We look for the share of Ca replaced by Sr that brings the formation energy of Ca3SbN (Pm-3m) to -1.182 eV/atom (tolerance 0.009 eV/atom), calculating with PBEsol in VASP 6.6.1. The available settings are 0, 33.3, 66.7 and 100 %, and no others.

A first run at 66.7 % comes out at -1.044 eV/atom. That is too high. One run alone does not tell which way to go, so the next is at 0 %. It gives -1.179 eV/atom. Close enough to the target of -1.182 eV/atom. The search ends after two runs.